**Finding the wanted formation energy among crystals that contain molybdenum**

Which of 11 crystals that contain molybdenum has a formation energy of -0.7975 eV/atom, to within 0.0400 eV/atom? I answer it with PET-MAD-S 1.6 in UPET, one candidate after another. Earlier calculations give the volume per atom for each candidate, listed below.

| candidate | structure | volume per atom (Å³) |
|---|---|---|
| ZrMo3N4 | P2/m | 10.6 |
| TaWMo2P4 | Pmm2 | 14.8 |
| AgMo | Cmmm | 16.5 |
| WMoC | Pca2_1 | 12.4 |
| Ti4MoC5 | R-3m | 10.2 |
| Nb2Mo | P-3m1 | 17.3 |
| TaWMo | Fmm2 | 16.5 |
| Nb5MoN6 | P-31m | 10.7 |
| Mo2Sn2N5F5 | Pm | 15.0 |
| Zr3HfMo2N6 | P-3m1 | 11.6 |
| TiMo4 | Fmmm | 15.9 |

I let earlier results for crystals that contain molybdenum guide the choice. In those, the formation energy is mostly higher where the volume per atom is larger.

The first candidate is Nb2Mo, with a formation energy of -0.0404 eV/atom.

Since the result lies above the target, I pick TaWMo2P4, whose volume per atom is smaller at 14.8 Å³. It gives -0.6775 eV/atom.

Too high, so I move to a smaller volume per atom. WMoC has 12.4 Å³ and comes out at -0.1022 eV/atom.

The value for WMoC moves away from the target, which shows that the volume per atom is not the whole story. Since the result lies above the target, I pick Ti4MoC5, whose volume per atom is smaller at 10.2 Å³. It gives -0.8568 eV/atom.

A linear estimate places the target at a volume per atom near 10.4 Å³. Among the remaining crystals, ZrMo3N4 with 10.6 Å³ is closest. It gives -0.7820 eV/atom.

That is within the tolerance, so this is the crystal the search was for.